A search over strain along [100] under uniaxial stress for a chosen mean nearest-neighbour distance of Hf2NbIrO8 (Cmm2)

Calculations with PET-OMat-S in UPET were used to determine at which strain along [100] under uniaxial stress the mean nearest-neighbour distance of Hf2NbIrO8 (Cmm2) came to 2.029 Å, within 0.001 Å. Only the settings -2.4, -1.2, 0, +1.2 and +2.4 % were available for the runs.

A first run was made at +1.2 % and gave 2.036 Å. The result up to this point had been too high. As stretching a crystal usually moves its atoms apart, 0 % lay on the side that should correct this, and it gave 2.034 Å. A linear estimate from the last two runs put the target at about -3.0 %, so the next run was made at the nearest available setting, -2.4 %. It gave 2.027 Å. A straight line through the last two runs reached the target at about -1.7 %. The nearest available setting was -1.2 %, which gave 2.030 Å. This met the target within the tolerance, which concluded the search.